### NiPdPt2Si4 (Pm): volume per atom controlled by biaxial strain in the (001) plane

This entry determines the biaxial strain in the (001) plane at which the volume per atom of NiPdPt2Si4 (Pm) reaches 14.20 Å³, within 0.02 Å³, using PBEsol calculations in VASP. Of all possible settings, only -1.5, -0.75, 0, +0.75 and +1.5 % are covered by calculations.

The first run, at 0 %, gives 14.05 Å³. It is known that stretching a crystal usually gives it more volume. With the current value too low, the next run uses +0.75 % and yields 14.16 Å³. The direction was right but the step too small. At +1.5 %, further on, the result is 14.26 Å³. Settings +0.75 % and +1.5 % sit next to each other, and their results enclose 14.20 Å³ without either falling within the tolerance. Closest is +0.75 %, giving 14.16 Å³. A linear estimate puts the target at about +1.05 %.